Which of 16 crystals of space group Cm has a band gap of 1.32 eV, within 0.10 eV? Calculations with PBEsol in the unnamed code, one candidate at a time, can find out. Previous calculations supply the mean nearest-neighbour distance for all of the candidates, collected here.

| candidate | mean nearest-neighbour distance (Å) |
|---|---|
| NbAl2SbO8 | 1.859 |
| ZrTi2Pb3O9 | 2.011 |
| Si3Sn2 | 2.464 |
| Mg5SnO6 | 1.993 |
| AlGaIn3Sb5 | 2.708 |
| Si5Sn3 | 2.465 |
| ScGe2SbTe5 | 2.810 |
| Al2GaAsP2 | 2.379 |
| Sc2GaInSiO8 | 1.911 |
| AlGa2InAsN3 | 1.980 |
| AlGa3As2N2 | 2.066 |
| ScAlInBP4 | 2.209 |
| Ga4Te2SeS3 | 2.365 |
| Co3PtRh2 | 2.534 |
| Al3Ga5As4P4 | 2.383 |
| Co2Ni3Cu2 | 2.429 |

Guided by earlier results for crystals of space group Cm, the search relies on the finding that those with a larger mean nearest-neighbour distance mostly show a smaller band gap. Starting with Sc2GaInSiO8, the calculation gives 2.93 eV. Since the value is above the target, Al2GaAsP2 follows, its mean nearest-neighbour distance of 2.379 Å being larger. It returns 1.33 eV. The search stops at Al2GaAsP2, whose value of 1.33 eV meets the target.